### Screening crystals of four elements for a target effective electron mass

The candidates are 12 crystals of four elements. The goal is an effective electron mass of 0.15 mₑ, within 0.02 mₑ. Each candidate is calculated separately with HSE06 in VASP 6.6.1.

The table below gives the known minimum direct gap of each candidate. The values are taken from earlier calculations.

```
candidate    structure  minimum direct gap (eV)
MgBe3Ge4P8          C2                      1.9
KMg2GaS4         I-42m                      3.8
AlAuSeS     I2_12_12_1                      1.7
ZrHf2TiO8         C2/m                      4.2
AlAg2BSe4          I-4                      2.4
Ba2TiPbO6        Fm-3m                      3.1
Zn4SiSn3P8          C2                      2.1
Cu2HgSnSe4         I-4                      0.4
Li8SnPbO8         Amm2                      3.6
In2AgAsSe2       I-4m2                      0.6
HfCd4SiO8         P2/m                      2.8
CdHgSeS           P3m1                      0.8
```

In earlier results for crystals of four elements, the minimum direct gap and the effective electron mass mostly rise together. Candidates with a larger minimum direct gap are therefore expected to have a larger effective electron mass. This guides the choice.

The search begins with In2AgAsSe2, which gives an effective electron mass of 0.06 mₑ. The target is higher than this result. The next choice is CdHgSeS, whose minimum direct gap is larger, at 0.8 eV. It gives 0.08 mₑ. The value is too low. AlAuSeS is calculated next, because its minimum direct gap of 1.7 eV is larger. The result is 0.17 mₑ. The target of 0.15 mₑ is met by this crystal. The search stops after three runs.